My aim is a crystal among 13 crystals of space group P4/mmm with a maximum zone-centre phonon frequency without LO shift of 281 cm⁻¹, give or take 20 cm⁻¹. I run PET-OMAD-S calculations in UPET 0.3.1 for one candidate after another.

Here are the known values of the volume per atom for the candidates, taken from earlier calculations.

| candidate | volume per atom (Å³) |
|---|---|
| GaAuBi2 | 23.85 |
| LiAgSe | 22.98 |
| Cs2AuPCl6 | 26.55 |
| NbWSi4 | 13.88 |
| Ta3NbC4 | 10.96 |
| K3I2Br | 35.36 |
| ZrHfC2 | 12.49 |
| TiNbCN | 10.23 |
| HfNbC2 | 11.57 |
| CaMg2BiN | 18.91 |
| RhRe | 13.94 |
| KLaSn2Se6 | 29.06 |
| TaAlRu2 | 14.34 |

To choose the next candidate, I relied on earlier results for crystals of space group P4/mmm: in these, a larger volume per atom mostly comes with a lower maximum zone-centre phonon frequency without LO shift.

The first candidate is NbWSi4, with a maximum zone-centre phonon frequency without LO shift of 396 cm⁻¹.

Above target, so the next candidate is CaMg2BiN, with a larger volume per atom of 18.91 Å³. It gives 384 cm⁻¹.

The value is above the target. I therefore chose LiAgSe, with its larger volume per atom of 22.98 Å³, and got 289 cm⁻¹.

With this result, I have found the crystal I was looking for, after three runs.